The minimum direct gap of AlAs (zinc blende) as a function of the biaxial strain in the (111) plane

We seek the biaxial strain in the (111) plane at which AlAs (zinc blende) attains a minimum direct gap of 1.48 eV, within 0.02 eV, using PBEsol calculations in GPAW. Calculations are, however, available only at -2, -1, 0, +1 and +2 %, so the answer must be drawn from these settings alone.

The first run, at 0 %, gives 1.88 eV. As the value is above the target and the direction is not yet known, a second point is taken at +2 %, giving 1.48 eV. The result lies within the tolerance, so no further runs are needed.